## Search among crystals of space group Cm that contain sulfur for a target minimum direct gap

The aim was to find, among 13 crystals of space group Cm that contain sulfur, one whose minimum direct gap is 2.60 eV to within 0.02 eV. I used PBE0@PBE in GPAW 26.7.0 and calculated one candidate at a time. Before the calculations, the crystal structures had been relaxed with PBE+D3(BJ).

For all candidates, the mean atomic mass was known beforehand. It is listed here.

| candidate | mean atomic mass (u) |
|---|---|
| W2SeS3 | 90.5 |
| In2Sb2Te3S3 | 95.2 |
| W4SeS7 | 86.6 |
| Al3Se2S | 45.2 |
| HfSeS | 96.5 |
| W3MoSe4S4 | 91.0 |
| Sn2SeS3 | 68.8 |
| Ga2SeS | 62.6 |
| Mo4Se7S | 80.7 |
| Ga3Se2S | 66.5 |
| W4Se7S | 110.0 |
| Mo2TeS3 | 69.3 |
| Sn2Se3S | 84.4 |

I relied on a trend seen in earlier results for crystals of space group Cm that contain sulfur: where the mean atomic mass is higher, the minimum direct gap mostly falls.

For the first candidate, Al3Se2S, the minimum direct gap is 2.77 eV.

Since the result is too high, the next candidate has a higher mean atomic mass. I chose Ga2SeS (62.6 u), which gives 2.59 eV.

This crystal meets the target of 2.60 eV, and I ended the search here.